We are looking for a crystal among 10 crystals of three elements whose maximum zone-centre phonon frequency without LO shift is 300.48 cm⁻¹, give or take 10.00 cm⁻¹. Each candidate is calculated separately with PBE in VASP. From earlier calculations we already know the mean nearest-neighbour distance of every candidate. The values are collected here:

| candidate | structure | mean nearest-neighbour distance (Å) |
|---|---|---|
| MgGeO3 | C2/m | 1.8692 |
| SiGe4Sn | P3m1 | 2.4937 |
| Al2Ni3Sb2 | Cm | 2.5000 |
| TaPbSe2 | P-6m2 | 2.7296 |
| SrCd2Sb2 | P-3m1 | 3.0152 |
| CdAg2Sn | P3m1 | 2.9524 |
| Li2InPd | F-43m | 2.7748 |
| SrSnSe2 | R-3m | 3.0969 |
| Cu2AuBi | F-43m | 2.8861 |
| BaSbCl | Cc | 2.9559 |

For crystals of three elements, earlier results suggest that the mean nearest-neighbour distance and the maximum zone-centre phonon frequency without LO shift move in opposite directions: a larger mean nearest-neighbour distance mostly means a lower maximum zone-centre phonon frequency without LO shift. The choice of candidate follows this rule.

1. We start with CdAg2Sn, which gives 142.44 cm⁻¹.
2. The value is below the target, so we go to a smaller mean nearest-neighbour distance. TaPbSe2, with 2.7296 Å, gives 268.77 cm⁻¹.
3. That is too low, so we move to a crystal with a smaller mean nearest-neighbour distance: Al2Ni3Sb2, at 2.5000 Å. It gives 294.25 cm⁻¹.

That matches the target within the tolerance, and the search ends with this crystal.